We search for the biaxial strain in its plane at which the mean nearest-neighbour distance of WS2 (single layer) reaches 2.3934 Å within 0.0006 Å, computing each run with PBEsol in GPAW. Runs are possible only at -1, -0.5, 0, +0.5 and +1 %, and the search therefore stays within this set.

We begin with a run at 0 %. It gives 2.3997 Å. So far the value is too high. We know that stretching a crystal usually moves its atoms apart. The next run therefore uses -1 % and returns 2.3937 Å. The value falls within the tolerance. We stop the search.